We have 13 crystals that contain gallium. We want one with a minimum direct gap of 1.410 eV, give or take 0.100 eV. Each candidate is calculated in turn with LDA in VASP. Structure relaxation was done separately, with PBEsol.

The table gives the known mean atomic mass of each candidate:

| candidate | structure | mean atomic mass (u) |
|---|---|---|
| GaAlAs2 | R3m | 61.64 |
| Al5GaN6 | P31m | 24.06 |
| Al2Ga3Sb5 | R3m | 87.19 |
| Ga5BP6 | Cm | 45.44 |
| Al2Ga3P5 | R3m | 41.80 |
| Ga2HgSe2 | C2/m | 99.60 |
| Cs2GaCuCl6 | P-3m1 | 61.18 |
| ScGaIn2O6 | R3 | 44.03 |
| ScGaHgO4 | R3m | 54.18 |
| YAlGa2O6 | Cm | 35.13 |
| GaCu2BSe4 | I-4 | 65.44 |
| CsGaSe3 | P2_1/c | 87.91 |
| GaInN2 | P3m1 | 53.14 |

The trend holds within crystals that contain gallium. Earlier results link a higher mean atomic mass to a smaller minimum direct gap in most cases. So the mean atomic mass guides the choice. The search begins with GaInN2, which gives 0.339 eV. The result is too low. YAlGa2O6 has a lower mean atomic mass, namely 35.13 u. It comes out at 2.961 eV. Linear estimate from the last two results: mean atomic mass about 45.78 u. Closest remaining candidate Ga5BP6 (45.44 u) gives 1.417 eV. The target was 1.410 eV. This crystal meets it, so the search stops here.